Which biaxial strain in the (0001) plane gives MgZnSiGeO6 (R3) a band gap of 3.15 eV, within 0.05 eV? Runs with PBE in GPAW settle this. Restrict the search to -3, -1.5, 0, +1.5 and +3 %, since these are the only settings at which runs can be carried out.

Starting at 0 %, the calculation gives 3.40 eV. Too high, but the direction cannot be judged from one point. A second run at +3 % gives 2.85 eV.

Linearly, the target would lie at about +1.4 %. The closest setting available is +1.5 %. It gives 3.14 eV. That is close enough to the target, so we stop here.